This search goes through 13 films that contain mercury one at a time, calculating the ionisation energy with PBEsol in VASP, until one reaches 5.27 eV within 0.04 eV.

Earlier calculations give the mean nearest-neighbour distance of each candidate:

\begin{tabular}{lrrr}
\hline
candidate & crystal structure & film & mean nearest-neighbour distance (Å) \\
\hline
HgSe(110) & zinc blende & 6.5 Å & 2.61 \\
MgZnHgTe3(100) & Imm2 & 4.5 Å & 2.66 \\
MgHg2Te3(100) & I-4m2 & 6.9 Å & 2.77 \\
ZrHgS3(11-20) & R-3c & 6.6 Å & 2.43 \\
Cd2HgS3(11-20) & P3m1 & 6.2 Å & 2.48 \\
MgHg4Te5(100) & I-4m2 & 6.9 Å & 2.77 \\
Hg5Te2S3(110) & – & 10 Å, Te at the surface & 2.55 \\
Mg2ZnHgSe4(010) & Cm & 10.5 Å & 2.49 \\
CdHgTeS(11-20) & P3m1 & 6.6 Å & 2.55 \\
Mg3HgTe3S(11-20) & P3m1 & 4.5 Å & 2.60 \\
Mg3HgTe2S2(11-20) & P3m1 & 6.5 Å & 2.51 \\
Zn3HgS4(11-20) & P3m1 & 3.9 Å & 2.27 \\
MgHg4S5(100) & I-4m2 & 6.2 Å & 2.47 \\
\hline
\end{tabular}

Among earlier results for films that contain mercury, those with a larger mean nearest-neighbour distance mostly have a lower ionisation energy, which guides the choice here. For Mg3HgTe3S(11-20), the first candidate, the ionisation energy is 5.69 eV. That is too high, so next is a crystal with a larger mean nearest-neighbour distance: MgHg2Te3(100), at 2.77 Å. It gives 5.08 eV. Below the target, hence a smaller mean nearest-neighbour distance: MgZnHgTe3(100), with 2.66 Å, gives 5.30 eV. This meets the target of 5.27 eV, so it is the crystal in question.